Here is our question. Which of 9 crystals that contain palladium has a Debye temperature of 378.3 K, within 7.0 K? We calculate the Debye temperature for one candidate at a time, using PBEsol in the unnamed code.

For each candidate, the volume per atom has been calculated before. These values are collected below.

| candidate | volume per atom (Å³) |
|---|---|
| Zr3Al3Ag2Pd (P-62m) | 17.952 |
| Mn4Co3Pd (P4/mmm) | 11.944 |
| BaZnPdSb2 (P4/nmm) | 24.383 |
| CrPd4 (I4/m) | 14.292 |
| PdSb3 (Im-3) | 26.163 |
| Pd2Ru3Si3Ge2 (Cmmm) | 13.378 |
| PdRuSi2 (P4/mmm) | 13.065 |
| Pd4W (I4/m) | 14.530 |
| Ni2Pd2SiGe (P4mm) | 12.849 |

Earlier results for crystals that contain palladium show a trend. Those with a larger volume per atom mostly have a lower Debye temperature. We use this to guide our choice.

1. Our first choice is CrPd4. For it we obtain 328.9 K.
2. This falls short of the target. Next we look for a smaller volume per atom. We take Mn4Co3Pd, whose volume per atom is 11.944 Å³. It yields 487.1 K.
3. By a straight line through the last two points, the target lies near 13.559 Å³ in volume per atom. Pd2Ru3Si3Ge2 (13.378 Å³) is nearest and gives 366.1 K.
4. A linear estimate from the last two results places the target near a volume per atom of 13.233 Å³. The closest remaining candidate is PdRuSi2, at 13.065 Å³, giving 374.7 K.

PdRuSi2 meets the target. Its value is 374.7 K. The search took four runs.